Calculations with HSE06@PBE in GPAW are used to identify which of 11 films that contain gallium reaches an electron affinity of 3.860 eV, within 0.050 eV, by taking the candidates one at a time. The structures used here were not relaxed with the same method but had been relaxed beforehand with r2SCAN. Earlier calculations give the band gap of each candidate, and these values are listed in the table below.

```
candidate         crystal structure    film  band gap (eV)
AlGa2AsP2(11-20)               P3m1   5.9 Å          1.121
AlGaS3(001)                    C2/m   6.8 Å          3.086
GaBN2(11-20)                   P3m1   4.3 Å          2.768
Al2GaB3N6(10-10)               P31m  12.8 Å          3.732
AlGaBAs3(11-20)                P3m1   3.8 Å          2.353
Al4GaSb5(010)                  Imm2  10.9 Å          1.115
GaIn2AsP2(010)                 Imm2   6.1 Å          1.090
YGaIn2N4(010)                    Cm   5.4 Å          1.502
Ga3InAs2P2(010)                  Cm   8.0 Å          1.793
Al2GaSb3(010)                  Imm2  19.6 Å          1.159
Ga2AsP(11-20)                   R3m   5.9 Å          0.962
```

In earlier results for films that contain gallium, a larger band gap has mostly been accompanied by a smaller electron affinity. We use this trend to decide which of the candidates to examine.

We start with Ga2AsP(11-20), for which the calculation gives 4.632 eV.

That result is too high, so a crystal with a larger band gap comes next: Ga3InAs2P2(010), whose band gap is 1.793 eV. It gives 3.732 eV.

A linear estimate from the last two results places the target at a band gap of roughly 1.675 eV. Among those left, YGaIn2N4(010), with 1.502 eV, is nearest, and its result is 3.718 eV.

The calculation for YGaIn2N4(010) goes against the rule of thumb, since the result moved away from the target. Other factors besides the band gap matter, but we continue the search. Since the value lies below the target, we turn to a crystal with a smaller band gap, namely Al2GaSb3(010) with 1.159 eV, and obtain 3.833 eV.

This is within the tolerance around the target of 3.860 eV, so the crystal sought has been found.